The question here is which of 11 crystals that contain silicon has a density of 5.87 g/cm³, within 0.20 g/cm³. We calculate the density one candidate at a time with AM05 in SIESTA. The table below gives the mean atomic mass of each candidate, which we know in advance.

| candidate | structure | mean atomic mass (u) |
|---|---|---|
| Co2Ni2Si3Ge | Pm | 49.02 |
| SiGe4C | Cm | 55.10 |
| Si11C | Pmm2 | 26.75 |
| TiSi | Cmmm | 37.98 |
| Li2SiN2 | I4/mmm | 14.00 |
| HfWSi | I4mm | 130.14 |
| CoNi3Si2Ge2 | Pm | 54.56 |
| SiC | wurtzite | 20.05 |
| NbMoSiC | Pmm2 | 57.24 |
| Si3N4 | I-43d | 20.04 |
| SiC | P6_3mc | 20.05 |

To choose the next candidate, we lean on earlier results for crystals that contain silicon, which show that those with a higher mean atomic mass mostly have a higher density. The first candidate is Li2SiN2, which gives 1.62 g/cm³. This is below the target. The next crystal is NbMoSiC, whose mean atomic mass of 57.24 u is higher. It gives 7.36 g/cm³. If we draw a straight line through the last two points, the target sits near a mean atomic mass of 46.02 u. The nearest remaining candidate is Co2Ni2Si3Ge, at 49.02 u, which gives 6.84 g/cm³. The linear estimate from the last two results is a mean atomic mass of about 33.69 u. We take TiSi (37.98 u), the closest one left, and get 4.47 g/cm³. One thing to write down before we move on: this search finished without a hit. The rule we searched by and the numbers so far both point to a mean atomic mass between 37.98 u and 49.02 u, yet none of the candidates left untried has one in that range. Of everything we ran, Co2Ni2Si3Ge came closest, at 6.84 g/cm³.